Which of the crystals that contain boron has the wanted minimum direct gap

Which of 13 crystals that contain boron has a minimum direct gap of 3.70 eV, within 0.10 eV? We calculate the minimum direct gap one candidate at a time with HSE06 in VASP. The structures were relaxed beforehand with r2SCAN. The mean atomic mass of each candidate is already known:

```
candidate   structure  mean atomic mass (u)
InBN2            P3m1                  38.4
AlGa3B2N6          Cm                  28.5
KBe2BO3F2         R32                  17.1
SrAl2B2Se7        R32                  59.7
AlB3Sb4         P-43m                  68.3
AlB3As4         P-43m                  44.9
In2BP3           P3m1                  55.6
B2AsP              Cm                  31.9
B4Sb3P          P-43m                  54.9
B2SbAs          P-4m2                  54.6
B3Sb2As         I-4m2                  58.5
B2PN           Pmc2_1                  16.7
Zn2AgBO4        I-42m                  39.2
```

For crystals that contain boron, those with a higher mean atomic mass mostly have a smaller minimum direct gap. We use this to choose the next candidate.

We calculate AlGa3B2N6 first and get 4.09 eV. Above target. InBN2 has a higher mean atomic mass, 38.4 u, and gives 0.59 eV. From the last two results, a straight line gives about 29.6 u for the mean atomic mass. We take B2AsP (31.9 u) and get 2.11 eV. The search ends without a match. The results so far and the search rule point to a mean atomic mass between 28.5 u and 31.9 u. No untried candidate lies in that range. The closest result was for AlGa3B2N6, at 4.09 eV.